**Which of the crystals of space group Pn-3m has the wanted volume per atom**

This search goes through 11 crystals of space group Pn-3m to find a volume per atom of 12.2 Å³, within 0.5 Å³. We calculate the volume per atom with r2SCAN in VASP 6.6.1 for one crystal at a time.

For every candidate, we already know the mean atomic mass, listed here:

```
candidate    mean atomic mass (u)
Ag2O3                          53
Ni3Cu2PdSn2                    81
Hg3P2                         133
Pd2Si3Ge                       62
Zn3P2                          52
Zn3Sb2                         88
Li2S                           15
SiC2N4                         15
Mg3As2                         45
Li2O                           10
Ag2S                           83
```

The choice follows a trend from earlier results for crystals of space group Pn-3m: those with a higher mean atomic mass mostly have a larger volume per atom.

1. For Li2S, the first candidate, the calculated volume per atom is 23.6 Å³.
2. A lower mean atomic mass should bring the value down, so we try Li2O (10 u) and find 11.9 Å³.

This value meets the target of 12.2 Å³, so the search has found its crystal.